## Screen of films with (001) faces by ionisation energy

For 13 films with (001) faces, the question is which one has an ionisation energy of 9.53 eV, give or take 0.10 eV. The ionisation energy of each candidate is calculated in turn with HSE06@PBE in GPAW 26.7.0. These calculations start from structures that had already been relaxed with PBE.

Earlier calculations give the band gap for every candidate, as listed here.

| candidate | crystal structure | film | band gap (eV) |
|---|---|---|---|
| SiGe(001) | Pmma | 11.2 Å, H-capped | 1.776 |
| ZrGeO4(001) | I4_1/a | 5.3 Å | 5.286 |
| K2Au2GeSe4(001) | Fddd | 11.8 Å | 2.334 |
| MgO(001) | rock salt | 12.8 Å | 5.123 |
| SnO2(001) | rutile | 6.5 Å | 2.210 |
| ZnSn2O5(001) | Cmcm | 10.4 Å | 2.213 |
| ZnAs(001) | Pbca | 3.8 Å | 1.600 |
| HfGeO4(001) | I4_1/a | 5.3 Å | 5.029 |
| ZrHfO4(001) | P2_1 | 15.8 Å | 4.451 |
| SnS2(001) | Fd-3m | 10.5 Å | 1.747 |
| LiInO2(001) | I4_1/amd | 4.8 Å | 2.064 |
| SiO2(001) | P4_12_12 | 8.8 Å | 5.480 |
| Si(001) | Cmcm | 12.8 Å, H-capped | 1.145 |

Among films with (001) faces, a larger band gap has mostly gone with a higher ionisation energy in earlier results, and the search uses this as a guide. The first candidate is Si(001), and its ionisation energy comes out as 4.76 eV. That is too low, so a crystal with a larger band gap comes next: SiO2(001), with 5.480 eV. It gives 9.50 eV. With this result, the search has found its crystal.